A screen of crystals of three elements for a given maximum zone-centre phonon frequency without LO shift

We search among 11 crystals of three elements for one with a maximum zone-centre phonon frequency without LO shift of 583.19 cm⁻¹. A difference of 10.00 cm⁻¹ is allowed. Each candidate is calculated in turn with SevenNet-l3i5+D3(BJ) in SevenNet. Below is the mean nearest-neighbour distance of each candidate, as found in earlier calculations.

```
candidate         structure  mean nearest-neighbour distance (Å)
Ca2Al2Se5             P-3m1                                 2.53
ScPdAs         half-Heusler                                 2.65
Sb4Te3Se3              C2/m                                 2.89
Li2BiCl5               I4/m                                 2.43
Cd2AsBr                 R3m                                 2.63
Rb3W2Cl9           P6_3/mmc                                 2.64
ZnHg5S6                  Pm                                 2.48
NbRhGe         half-Heusler                                 2.57
Na3ZrF8                Cmcm                                 2.08
KMgF3      cubic perovskite                                 2.17
GdBrO                P4/nmm                                 2.57
```

Among crystals of three elements, a larger mean nearest-neighbour distance mostly goes with a lower maximum zone-centre phonon frequency without LO shift. Earlier results show this. It guides our choice.

We begin with Cd2AsBr and obtain 207.46 cm⁻¹.

This is too low. So we pick a crystal with a smaller mean nearest-neighbour distance: Na3ZrF8, with 2.08 Å. It gives 578.00 cm⁻¹.

It is within the tolerance, so the search ends with this crystal.